The question is which of 13 films with (11-20) faces reaches an electron affinity of 2.46 eV, to within 0.10 eV. Each candidate is calculated in turn using PW91 in GPAW 26.7.0. The calculations used crystal structures that had been relaxed beforehand with PBEsol. Earlier calculations give the following values of band gap for the candidates.

| candidate | crystal structure | film | band gap (eV) |
|---|---|---|---|
| ZnHgSe2(11-20) | P3m1 | 8.3 Å | 1.29 |
| GaIn2As2P(11-20) | P3m1 | 8.3 Å | 1.11 |
| TiSiC2(11-20) | P3m1 | 4.9 Å | 0.44 |
| Si2GeC(11-20) | R3m | 3.5 Å | 0.85 |
| Li2HCl(11-20) | R-3m | 5.0 Å | 3.36 |
| BeO(11-20) | wurtzite | 8.1 Å | 5.97 |
| ScGaN2(11-20) | P3m1 | 10.1 Å | 1.95 |
| Ga2InAs2P(11-20) | P3m1 | 8.1 Å | 1.15 |
| In3As2P(11-20) | P3m1 | 8.5 Å | 0.99 |
| Ga2PN(11-20) | P3m1 | 7.0 Å | 1.15 |
| ZnCdSe2(11-20) | P3m1 | 8.3 Å | 1.79 |
| InCuO2(11-20) | R3m | 3.4 Å | 0.86 |
| LiTaO3(11-20) | R3c | 5.1 Å | 3.79 |

For films with (11-20) faces, earlier results show that a larger band gap mostly goes with a smaller electron affinity, and the choice of candidates followed this trend.

We start with Ga2InAs2P(11-20), which gives an electron affinity of 3.97 eV. This is too high, so a crystal with a larger band gap is next: Li2HCl(11-20), whose band gap is 3.36 eV. It gives 1.75 eV. This is too low, so a crystal with a smaller band gap is next: ScGaN2(11-20), whose band gap is 1.95 eV. It gives 2.47 eV. The search stopped here, since this crystal gives the required value within the tolerance.